Picking one of the films that contain antimony by its ionisation energy

We search 13 films that contain antimony for an ionisation energy of 5.208 eV. The tolerance is 0.100 eV. Candidates are calculated one at a time with HSE06 in VASP. The atomic positions and cells had already been relaxed with r2SCAN.

Previous calculations already give one property for each candidate. That property is the band gap. The table shows it.

```json
[
  {"candidate": "Ga2InSb3(100)", "crystal structure": "I-4m2", "film": "6.6 Å", "band gap (eV)": 0.600},
  {"candidate": "CaMg2Sb2(10-11)", "crystal structure": "P-3m1", "film": "7.1 Å", "band gap (eV)": 1.746},
  {"candidate": "B5SbAs4(11-20)", "crystal structure": "R3m", "film": "6.9 Å", "band gap (eV)": 1.123},
  {"candidate": "Al2GaSb3(11-20)", "crystal structure": "P3m1", "film": "4.3 Å", "band gap (eV)": 1.986},
  {"candidate": "Al4GaSb2As3(11-20)", "crystal structure": "R3m", "film": "8.3 Å", "band gap (eV)": 1.545},
  {"candidate": "Al3Sb2As(010)", "crystal structure": "Imm2", "film": "19.1 Å", "band gap (eV)": 1.299},
  {"candidate": "Al2Ga3Sb5(100)", "crystal structure": "Imm2", "film": "6.5 Å", "band gap (eV)": 0.609},
  {"candidate": "AlGa4Sb5(100)", "crystal structure": "Imm2", "film": "4.3 Å", "band gap (eV)": 1.665},
  {"candidate": "GaIn2Sb2As(11-20)", "crystal structure": "P3m1", "film": "8.8 Å", "band gap (eV)": 1.346},
  {"candidate": "NaSbO3(11-20)", "crystal structure": "R-3", "film": "10.7 Å", "band gap (eV)": 3.817},
  {"candidate": "Al2InSb3(100)", "crystal structure": "I-4m2", "film": "11.1 Å", "band gap (eV)": 1.144},
  {"candidate": "ScNiSb(110)", "crystal structure": "half-Heusler", "film": "8.5 Å", "band gap (eV)": 0.499},
  {"candidate": "LiSbO3(11-20)", "crystal structure": "R-3", "film": "5.2 Å", "band gap (eV)": 3.639}
]
```

We know something from earlier results. In films that contain antimony, the ionisation energy is mostly higher when the band gap is larger. The search uses this.

Starting with Ga2InSb3(100), we obtain 4.918 eV.

We are below the target. We pick a crystal with a larger band gap. That is Al2Ga3Sb5(100), with 0.609 eV, and it gives 5.140 eV.

The target was 5.208 eV. This crystal meets it, so the search stops here.